## Pressure as a handle on the mean nearest-neighbour distance of KBr (CsCl type)

We look for the pressure at which KBr (CsCl type) has a mean nearest-neighbour distance of 3.305 Å, within 0.010 Å, using PBEsol in ABINIT. We can run the calculations at 0, 2, 4 and 8 GPa, and at no other settings.

Starting at 0 GPa, we get 3.406 Å. Because pressure usually brings the atoms closer together, a value that is too high calls for 4 GPa next. This run gives 3.240 Å.

A straight line through the last two runs reaches the target at about 2.4 GPa. The nearest available setting is 2 GPa, which gives 3.308 Å. This meets the target of 3.305 Å within the tolerance, so no further runs are needed. In total the search took three runs.